**Tuning the maximum zone-centre phonon frequency without LO shift of AlBPN (P-6m2) by biaxial strain in the (0001) plane**

The question addressed here is at which biaxial strain in the (0001) plane the maximum zone-centre phonon frequency without LO shift of AlBPN (P-6m2) comes to 1006.37 cm⁻¹ within 4.00 cm⁻¹. Calculations with PET-OMat-S+D3(BJ) in UPET provide the answer. Calculations are available only at the settings -0.75, 0, +0.75 and +1.5 %.

The first run, at 0 %, gives 1032.35 cm⁻¹. As the value exceeds the target and the direction of change is not yet known, a further run at +1.5 % is made. It yields 977.65 cm⁻¹.

The last two runs, joined by a straight line, point to roughly +0.71 %. At +0.75 %, the closest setting that can be used, the result is 1004.50 cm⁻¹. With the result inside the tolerance, the search is complete after three runs.